Among 16 films with (10-10) faces, a crystal is sought whose ionisation energy equals 3.806 eV, within 0.100 eV. Each candidate is calculated in turn with PBE in Quantum ESPRESSO 7.5.

Each candidate's band gap, from earlier calculations, appears in the table below.

\begin{tabular}{lrrr}
\hline
candidate & crystal structure & film & band gap (eV) \\
\hline
InSb(10-10) & wurtzite & 8.1 Å & 0.71 \\
Li3Al2GaO6(10-10) & P31m & 4.6 Å & 2.27 \\
ZnO(10-10) & wurtzite & 11.4 Å & 0.93 \\
MgZrN2(10-10) & R-3m & 3.7 Å & 0.48 \\
CsTlI2(10-10) & P-3m1 & 13.5 Å & 2.91 \\
Na2LiF3(10-10) & P-3m1 & 5.5 Å & 5.70 \\
GaIn5P6(10-10) & P31m & 18.7 Å & 0.96 \\
GaP(10-10) & wurtzite & 6.7 Å & 1.57 \\
MgZn3CdHgO6(10-10) & – & 10 Å, Hg at the surface & 1.24 \\
K2PtF6(10-10) & P-3m1 & 15.3 Å & 2.44 \\
Mg3Cd3Te2SeS3(10-10) & P31m & 6.5 Å & 2.11 \\
MgZnO2(10-10) & R-3m & 4.4 Å & 0.93 \\
V2Tl4O7(10-10) & P-3m1 & 15.8 Å & 2.72 \\
BP(10-10) & wurtzite & 11.1 Å & 0.58 \\
GaInS3(10-10) & R32 & 3.7 Å & 1.77 \\
C(10-10) & P6\_3/mmc & 8.7 Å, H-capped & 2.17 \\
\hline
\end{tabular}

Guided by earlier results for films with (10-10) faces, in which a larger band gap mostly came with a higher ionisation energy, the search picks its candidates accordingly.

As a starting point, BP(10-10) is calculated, giving an ionisation energy of 5.033 eV. This is too high, so a crystal with a smaller band gap comes next: MgZrN2(10-10), whose band gap is 0.48 eV. It gives 3.770 eV. That crystal meets the target of 3.806 eV, and the search stops here.